Setting the volume per atom of Ge (P6_3/mmc) through the biaxial strain in the (0001) plane

For Ge (P6_3/mmc), I look for the biaxial strain in the (0001) plane at which the volume per atom comes to 22.60 Å³, within 0.07 Å³, using Tersoff in LAMMPS 22 Jul 2025. I can run the calculations at -2, -1, 0, +1 and +2 % and at no other settings.

At -1 %, the first run comes out at 22.26 Å³. The value so far is too low. Since stretching a crystal usually gives it more volume, I move to +1 %, which gives 23.00 Å³. From the last two runs, a linear estimate gives about -0.1 %. The nearest available setting is 0 %, and there I get 22.63 Å³. It falls within the tolerance, which ends the search after three runs.

I put all the runs described so far into the following table, in the order I made them.

| strain (%) | volume per atom (Å³) |
|---|---|
| -1 | 22.26 |
| 1 | 23.00 |
| 0 | 22.63 |